## Finding the strain along [0001] under uniaxial stress that gives Zr5Hf3N8 (P-6m2) a wanted mean nearest-neighbour distance

At which strain along [0001] under uniaxial stress does Zr5Hf3N8 (P-6m2) have a mean nearest-neighbour distance of 2.2666 Å, within 0.0007 Å? To find out, we run r2SCAN calculations in VASP at several settings. Calculations are available only at -1.5, -0.75, 0, +0.75 and +1.5 %, so the answer has to be chosen from among these settings.

The search opens with a run at 0 %, which gives 2.2742 Å. As the value we have is too high, we use the fact that stretching a crystal usually moves its atoms apart to decide where to go next. This points to -0.75 %, for which the calculation gives 2.2705 Å. A straight line through the last two runs reaches the target at about -1.54 %. The nearest available setting is -1.5 %, which gives 2.2669 Å. The result agrees with 2.2666 Å to within the tolerance, and no further runs are needed.

In order of execution, the runs just described are summarised below.

\begin{tabular}{lr}
\hline
strain (\%) & mean nearest-neighbour distance (Å) \\
\hline
0 & 2.2742 \\
-0.75 & 2.2705 \\
-1.5 & 2.2669 \\
\hline
\end{tabular}